PBEsol calculations in SIESTA 5.4.2 are used to find at which biaxial strain in the (001) plane the mean nearest-neighbour distance of Al3CuP2Se2 (P-4m2) equals 2.4008 Å, within 0.0009 Å. The accessible settings are limited to -1, 0, +1 and +2 %, and no intermediate values can be run.

At +1 %, the first run gives 2.3952 Å. So far the result is too low, and stretching a crystal usually moves its atoms apart. This points to +2 % as the next setting, which yields 2.4013 Å. The search is complete, since this value is within the tolerance. By interpolation, the setting for exactly 2.4008 Å is about +1.92 %.